This section describes a search for the strain along [0001] under uniaxial stress that brings the density of NaRuO2 (R-3m) to 6.119 g/cm³, within 0.006 g/cm³. All runs use PET-OMat-S+D3(BJ) in UPET. Calculations are available only at the following settings: -4.5, -3, -1.5 and 0 %.

The first run, at 0 %, gives 6.041 g/cm³. The present value is too low. As stretching a crystal usually lowers its density, the appropriate next setting is -3 %. The calculation at this setting gives 6.122 g/cm³. This is sufficiently close to 6.119 g/cm³, and the search concludes at this point. The setting at which the value would equal 6.119 g/cm³ exactly is, by interpolation, about -2.89 %.